### Identification of a crystal with a prescribed band gap among crystals of space group P-1

Which of 12 crystals of space group P-1 has a band gap of 3.01 eV, within 0.10 eV, is examined here with r2SCAN in GPAW, the band gap being calculated for one candidate at a time. The following table lists the candidates together with their formation energy, taken from earlier calculations.

```
candidate     formation energy (eV/atom)
Sc3Al2InN6                        -1.428
Sr2ZrHfP4                         -1.241
RbIn2AgBr8                        -1.179
HfTiTa4Nb2C8                      -0.839
Zr7P4O8                           -2.594
TaV3B4                            -0.849
CuWSe4                            -0.160
AlAgPt2F12                        -2.037
Zr7N4O8                           -3.045
BaGe2O5                           -2.154
Si2GeSnO8                         -2.252
MgGe2O5                           -2.110
```

Among crystals of space group P-1, a higher formation energy has been found in earlier results to go mostly with a smaller band gap, and the selection was guided accordingly.

Calculation of CuWSe4 as the first candidate yields 0.00 eV. This result is too low, so a crystal with a lower formation energy is taken next: AlAgPt2F12, with a formation energy of -2.037 eV/atom. It gives 1.66 eV. The result lies below the target. Accordingly, Zr7N4O8, whose formation energy of -3.045 eV/atom is lower, is calculated next and gives 3.07 eV. The target of 3.01 eV is reached within the tolerance, and the search was completed after three runs with this crystal.